### Which of the crystals of space group I4_1md meets a target elastic constant C44?

Which of 10 crystals of space group I4_1md has an elastic constant C44 of 67 GPa, within 2 GPa? To answer this, the elastic constant C44 is calculated candidate by candidate at the SevenNet-0 level using SevenNet. The candidates are listed below together with their formation energy, as obtained in earlier calculations.

```
candidate  formation energy (eV/atom)
NbAs                          −0.6101
Al2TeS2                       −0.9221
TaAs                          −0.4764
LaAuSi                        −0.8474
TiMoB2                        −0.8855
YTaO4                         −3.2090
FeMoB2                        −0.4799
WAs                            0.0612
MoAs                          −0.1579
NbP                           −0.9620
```

Among crystals of space group I4_1md, previous calculations show that a higher formation energy generally accompanies a lower elastic constant C44. The selection is informed by this correlation.

The search starts with FeMoB2, yielding 58 GPa. The result is below the target, so LaAuSi, with a lower formation energy of −0.8474 eV/atom, is calculated next and gives 21 GPa. The result for LaAuSi moved away from the target, contrary to the rule of thumb, indicating that the formation energy alone does not determine the outcome. The search therefore continues. With the value too low, a lower formation energy is sought, and YTaO4 (−3.2090 eV/atom) is selected. It returns 68 GPa. The target is reproduced within the tolerance, and this crystal is accordingly selected.